### Search for a target ionisation energy among films with (010) faces

To identify which of 13 films with (010) faces has an ionisation energy of 5.79 eV within 0.10 eV, we compute the ionisation energy of individual candidates sequentially with PBE in VASP 6.6.1.

The following table gives the band gap of the candidates, taken from previous calculations.

| candidate | crystal structure | film | band gap (eV) |
|---|---|---|---|
| YScInN3(010) | – | 7 Å, Y at the surface | 1.2 |
| Ga2In3As2P3(010) | Cm | 6.2 Å | 0.6 |
| ScAl3Ga2N6(010) | C2/m | 13.4 Å | 0.4 |
| Pb5SeS4(010) | C2/m | 8.6 Å | 1.4 |
| SiCO4(010) | Cc | 7.8 Å | 5.6 |
| Zn2SnO4(010) | Pbam | 14.6 Å | 1.2 |
| Al2Ga2AsP3(010) | Cm | 9.8 Å | 1.6 |
| Al3BP4(010) | Cm | 3.7 Å | 1.8 |
| Sc3In2N5(010) | Immm | 4.6 Å | 1.4 |
| LaBO3(010) | P2_1/m | 7.7 Å | 3.6 |
| AlGa2SbAs2(010) | Cm | 8.4 Å | 1.0 |
| MgZnO2(010) | Pmc2_1 | 17.0 Å | 2.0 |
| NbAlO4(010) | Cmmm | 13.2 Å | 1.7 |

Earlier results for films with (010) faces show that those with a larger band gap mostly also have a higher ionisation energy. This tendency guides the choice of candidates.

The initial candidate, MgZnO2(010), returns an ionisation energy of 6.32 eV. This result is too high, so a crystal with a smaller band gap is chosen next: Pb5SeS4(010), with a band gap of 1.4 eV. It gives 4.66 eV. A linear estimate from the two most recent results suggests a band gap of approximately 1.8 eV. The nearest remaining candidate is Al3BP4(010), with 1.8 eV, which yields 5.74 eV. Its result meets the target of 5.79 eV, so this is the crystal that was looked for.